Finding the strain along [110] under uniaxial stress that gives SnO2 (rutile) a chosen maximum zone-centre phonon frequency without LO shift

Goal of this search: a maximum zone-centre phonon frequency without LO shift of 849.2 cm⁻¹ for SnO2 (rutile), with a tolerance of 1.0 cm⁻¹. The setting varied is strain along [110] under uniaxial stress. Calculations use rigid-ion Morse in LAMMPS 22 Jul 2025. The choice of settings is fixed. Calculations can be done at -0.8, 0, +0.8 and +1.6 %, and at no other values.

First try: 0 %. This gives 857.3 cm⁻¹. Above target. To learn which way to move, a second run is made at +0.8 %. It gives 849.2 cm⁻¹. The result matches 849.2 cm⁻¹ within the tolerance. We stop here.